Which of 10 crystals that contain lanthanum has a volume per atom of 24.26 Å³ within 0.30 Å³? The volume per atom is calculated with PBEsol in VASP 6.6.1, one candidate at a time. Each candidate's mean atomic mass, already known, is listed in the table.

| candidate | structure | mean atomic mass (u) |
|---|---|---|
| LaYP2 | P4/mmm | 72.4 |
| LaY5Ta2O14 | C2/m | 53.2 |
| LaY3Si6N8O6 | Cm | 32.6 |
| NaLa2FeO6 | R-3 | 45.3 |
| LaRu3SiSb | P-6m2 | 98.7 |
| KLaH2 | P-3m1 | 45.0 |
| Ba2LaCo3O7 | Pmmm | 54.0 |
| BaLaCo2O6 | P4/mmm | 49.0 |
| La3Sc2N5 | C2/m | 57.7 |
| LiLaF4 | P-6m2 | 37.0 |

Earlier results for crystals that contain lanthanum show that those with a higher mean atomic mass mostly have a larger volume per atom, which guides the choice.

We start with KLaH2, whose volume per atom comes out as 19.44 Å³. A higher mean atomic mass should raise the result, so LaYP2 (72.4 u) is calculated next, giving 24.41 Å³. This is the crystal sought, and the search ends.